# The density of Na2SO (P31m) as a function of biaxial strain in the (0001) plane: locating the target

We want the biaxial strain in the (0001) plane at which the density of Na2SO (P31m) comes to 2.11 g/cm³, give or take 0.01 g/cm³, and we are finding it with MACE-MPA-0 in MACE 0.3.16. For now, the set of settings we can run is limited to -2, -1, 0, +1 and +2 %.

First up is the run at -1 %, which gives 2.21 g/cm³. Our current value is too high, and stretching a crystal usually lowers its density. That tells us which side to search, so the next setting was +1 %, giving 2.15 g/cm³. Drawing a straight line through the last two results puts the target near +2.3 %. We ran the closest available setting, +2 %, and got 2.11 g/cm³. That is within the tolerance, so the search ends here after three runs.